Target for ZnInNiBi (P3m1): a volume per atom of 20.671 Å³, within 0.020 Å³. I change the biaxial strain in the (0001) plane and calculate each setting with PET-MAD-S 1.6 in UPET 0.3.1. I can only run the calculations at 0, +0.5, +1 and +1.5 %.

At 0 % the result is 20.262 Å³. Result is too low. From physics, stretching a crystal usually gives it more volume. Next I ran +1 %, and it gave 20.532 Å³. A straight line through the last two runs reaches the target at about +1.51 %. The nearest setting available is +1.5 %, which gives 20.668 Å³. Close enough to 20.671 Å³. Search done.

I list every run so far below, in the order in which it was made.

| strain (%) | volume per atom (Å³) |
|---|---|
| 0 | 20.262 |
| 1 | 20.532 |
| 1.5 | 20.668 |